Determination of the share of Hf replaced by Zr at which Hf3Se5S (Cm) attains a prescribed lattice parameter b

This problem asks for the share of Hf replaced by Zr that brings the lattice parameter b of Hf3Se5S (Cm) to 3.716 Å, within 0.001 Å. Each run is a PBE+D3(BJ) calculation in the unnamed code. A run may be performed at each of the settings 0, 33.3, 66.7 and 100 %, but at no other setting.

The first run, at 0 %, gives 3.703 Å. The first run, at the extreme setting, gave a value that was too low, which leaves only one direction open. The run at 66.7 % comes next and yields 3.716 Å. This result is acceptable within the tolerance, which ends the search.